## Crystals with the fluorite structure: selection by electronic permittivity

This report covers a search among 9 crystals with the fluorite structure for an electronic permittivity of 2.87 within 0.06. Each candidate is calculated separately with PBE in Quantum ESPRESSO.

The minimum direct gap of each candidate is known from earlier calculations and is listed below.

| candidate | minimum direct gap (eV) |
|---|---|
| SiO2 | 2.05 |
| MgF2 | 6.80 |
| BaBr2 | 4.75 |
| BaI2 | 3.59 |
| SrF2 | 6.94 |
| SrBr2 | 4.53 |
| PbF2 | 4.57 |
| BaCl2 | 5.61 |
| BaH2 | 2.11 |

Earlier results for crystals with the fluorite structure show that those with a larger minimum direct gap mostly have a lower electronic permittivity. This guides the choice of candidates.

BaI2 is calculated first and gives 3.76. This is too high, so a crystal with a larger minimum direct gap is next: BaCl2, with 5.61 eV. It gives 2.88. That matches the target of 2.87, so this crystal is the one sought. The search is complete after two runs.